**Screening crystals that contain gallium for a target band gap**

Calculations with B3LYP in VASP 6.6.1 are run on 13 crystals that contain gallium in turn. The aim is a band gap of 4.98 eV. The tolerance is 0.20 eV. Structure relaxation was done in a separate step with PBE. The following table lists the mean atomic mass of the candidates, which is already known.

| candidate | structure | mean atomic mass (u) |
|---|---|---|
| AlGaIn2N4 | P-42m | 48 |
| GaCuSeS | I2_12_12_1 | 61 |
| Ga5In3SbAsP6 | Cm | 67 |
| GaInN2 | P-4m2 | 53 |
| AlGa3SbAs2P | Pm | 67 |
| GaCuS2 | I-42d | 49 |
| ScGaN2 | Pna2_1 | 36 |
| Ga3InAs4 | P-43m | 78 |
| GaCuSe2 | I-42d | 73 |
| GaIn3N4 | P-43m | 59 |
| Ga5As2P3 | I-4m2 | 59 |
| GaN | wurtzite | 42 |
| AlGaN2O8 | C2 | 21 |

Earlier results cover crystals that contain gallium. They show that a higher mean atomic mass mostly comes with a smaller band gap. The workflow uses this to pick candidates.

The search starts with AlGa3SbAs2P. The result is 0.81 eV.

The value is too low. ScGaN2 is calculated next, because its mean atomic mass of 36 u is lower. The result is 4.91 eV.

The target of 4.98 eV is met by this crystal. The search stops after two runs.